### Adjusting the biaxial strain in the (0001) plane to set the in-plane stress of Si5Ge9 (R3m)

In this section, the biaxial strain in the (0001) plane was sought at which the in-plane stress of Si5Ge9 (R3m) reached 2.42 GPa to within 0.30 GPa. The runs were made with MACE-MPA-0 in MACE 0.3.16. Only the settings -1.6, -0.8, +0.8 and +1.6 % were open to calculation.

Starting at −1.6 %, the calculation gave −2.89 GPa. The current result was too low. As more stretching needs more tensile stress, the setting was moved to −0.8 %, where the value came out at −1.39 GPa.

The last two runs, joined by a straight line, pointed to about +1.23 %. The next run was therefore made at +1.6 %, the nearest setting available, and gave 2.47 GPa. Since the value was within the tolerance, the search concluded, having required three runs in all.